## Setting the volume per atom of RbAuC2N2 (R-3) through the share of Au replaced by Ag

This workflow searches for the share of Au replaced by Ag that brings the volume per atom of RbAuC2N2 (R-3) to 27.49 Å³ (tolerance 0.02 Å³). Each run is a PBE calculation in VASP. No intermediate settings are available, as runs are limited to 0, 33.3, 66.7 and 100 %.

The first run, at 33.3 %, gives 27.36 Å³. This is too low, and one run does not show which way to go, so a second run is made at 0 %. It gives 27.28 Å³. Drawing a straight line through the two most recent points suggests about 87 %. The closest setting that can be used is 100 %, yielding 27.62 Å³. The last two runs, joined by a straight line, point to about 62 %. Running at the nearest available setting, 66.7 %, gives 27.49 Å³. With this value inside the tolerance, the workflow finishes.